## Matching a wanted minimum direct gap within crystals of space group P-4m2

Candidates: 8 crystals of space group P-4m2. Target minimum direct gap: 2.28 eV, within 0.07 eV. Method: PW91 in GPAW 26.7.0, one candidate at a time. The geometries are PBE-relaxed.

Each candidate's mean atomic mass is listed below. No calculation is needed for it.

| candidate | mean atomic mass (u) |
|---|---|
| Ga2AsP | 61 |
| Al2Ga4Sb3P3 | 66 |
| Zr2HfTiO8 | 45 |
| ZrTi3O8 | 30 |
| HfSnO4 | 60 |
| TiGeO4 | 31 |
| HfTiO4 | 48 |
| Hf2NiPtGe2 | 126 |

Earlier results cover crystals of space group P-4m2. In these, the minimum direct gap is mostly smaller where the mean atomic mass is higher. The search uses this as a guide.

The first candidate is Al2Ga4Sb3P3. Its minimum direct gap comes out at 0.27 eV. The result is too low. Next is TiGeO4, with a lower mean atomic mass (31 u). It gives 1.95 eV. The value lies below the target. A candidate with a lower mean atomic mass is needed. ZrTi3O8, at 30 u, gives 2.22 eV. This is the crystal that was looked for. The search took three runs.